We want to find the strain along [11-20] under uniaxial stress at which AlIn2N3 (P-3m1) has a volume per atom of 11.43 Å³, give or take 0.01 Å³. The runs use MACE-MPA-0 in MACE. Calculations are possible at -2.4, -1.2, 0, +1.2 and +2.4 %, and at no other settings.

Running at 0 % first, we obtain 11.49 Å³. Running −2.4 % next gives 11.38 Å³. This setting was chosen because the value was too high and stretching a crystal usually gives it more volume. The last two results, joined by a straight line, point to about −1.3 %. Running at the nearest available setting, −1.2 %, gives 11.43 Å³. That is close enough to 11.43 Å³, and the search ends after three runs.